Biaxial strain in its plane as a control of the film height in Ge4Te2SeS (single layer)

Using rev-vdW-DF2 in Quantum ESPRESSO, we search for the biaxial strain in its plane at which Ge4Te2SeS (single layer) has a film height of 8.577 Å, to within 0.008 Å. Calculations are available only at 0, +0.8, +1.6 and +3.2 %.

At 0 %, the first calculation yields 8.602 Å.
Because the first run, at the end of the range, produced a value above the target, the search continued on the only side left. The run at +1.6 % gave 8.560 Å.
Drawing a straight line through the last two results gives about +0.95 % for the target. At +0.8 %, the nearest setting available, the result is 8.582 Å.
This value falls within the tolerance, and no further runs are needed.